For Si3PbC4 (P-43m), the share of Pb replaced by Ge is varied until the lattice parameter a comes to 4.503 Å within 0.010 Å, with each run calculated by PET-MAD-S 1.6 in UPET 0.3.1. Runs are possible only at the following settings: 0, 33.3, 66.7 and 100 %.

A first run at 0 % comes out at 4.592 Å. Starting from an end setting gave a result that is too high. The search therefore proceeds in the one direction left open, to 33.3 %, where the result is 4.534 Å. From the last two runs, a straight line puts the target at about 51 %. Closest to that is 66.7 %, with a result of 4.474 Å. Neither 33.3 % nor 66.7 % is close enough, although these neighbouring settings give results on either side of 4.503 Å. Of the two, 66.7 % is closer, at 4.474 Å. A linear estimate between them reaches the target at roughly 51 %.